Finding the share of Sb replaced by P that gives GaSb (zinc blende) a target bulk modulus

At which share of Sb replaced by P does the bulk modulus of GaSb (zinc blende) come to 55.73 GPa, within 1.00 GPa? We answer this with PET-OMat-S calculations in UPET. Runs are available at 0, 25, 50, 75 and 100 % and at no other setting.

Our first run uses 25 % and returns 49.82 GPa.

The value lies below the target. With only one run, the direction is unclear, so a second run at 0 % follows and gives 45.65 GPa.

The last two runs define a straight line that hits the target at about 60 %. We calculate at the nearest available setting, 50 %, which gives 55.92 GPa.

The result lies within the tolerance, which ends the search after three runs.